This brief looks for the share of In replaced by Al at which In2AsP (Cm) has a volume per atom of 22.1 Å³, to within 0.2 Å³. The calculations use PET-OMAD-S+D3(BJ) and are run with UPET 0.3.1. For reference, the available settings are 0, 25, 62.5, 75 and 100 %, and no others.

A first run is made at 62.5 %. The result is 22.7 Å³.

That lies too high. To see how the value responds, a second run follows at 0 %, giving 26.0 Å³.

From the last two runs, a linear estimate gives roughly 74 %. The next run is at 75 %, the nearest available setting, with a result of 22.2 Å³.

With this, the target of 22.1 Å³ is reached within the tolerance, and no further runs are needed.